## Finding the pressure that gives Al4SnC2 (R3m) a target mean nearest-neighbour distance

At which pressure does the mean nearest-neighbour distance of Al4SnC2 (R3m) reach 2.0930 Å, within 0.0020 Å? Calculations with LDA in SIESTA answer this. Calculations are available only at the following settings: 0, 2, 4 and 8 GPa.

Starting at 0 GPa, the run gives 2.1345 Å. The value so far is too high. Since pressure usually brings the atoms closer together, the next run moves to 2 GPa, which gives 2.1229 Å.

A straight line through the last two runs reaches the target at about 7.2 GPa. The nearest available setting is 8 GPa, which gives 2.0925 Å. Here the result meets the tolerance, and the search ends.